On the choice of pressure for a given lattice parameter a of AlGaPN (R3m)

At what pressure does AlGaPN (R3m) attain a lattice parameter a of 3.4373 Å, to within 0.0060 Å? Calculations with PBE in ABINIT are used to answer this. Calculations are available only at the following settings: 0, 2.5, 5 and 10 GPa.

At 5 GPa, the initial calculation yields 3.4883 Å. So far the value is too high. It is known that pressure usually shortens the lattice parameters. The search therefore moves to 10 GPa, and the result is 3.4374 Å. The result lies within the tolerance, so the search is concluded.